We want to find the pressure at which the band gap of H4C8N (P-1) reaches 1.041 eV, within 0.020 eV. To answer this, we run rVV10 calculations in VASP 6.6.1. The settings open to us are limited to 0, 1, 2, 3 and 4 GPa, so only these can be considered.

Our starting point is 0 GPa. There the result is 1.361 eV. Too high at the first, end-of-range setting. That leaves settings on one side only. The next, 2 GPa, gives 1.173 eV. By a linear estimate through the last two runs, the target lies near 3.4 GPa. The run at 3 GPa, the nearest available setting, gives 1.110 eV. Fitting a straight line to the last two points, we expect the target at roughly 4.1 GPa. The closest available choice, 4 GPa, yields 1.048 eV. With this, the target of 1.041 eV is met within the tolerance, and we stop.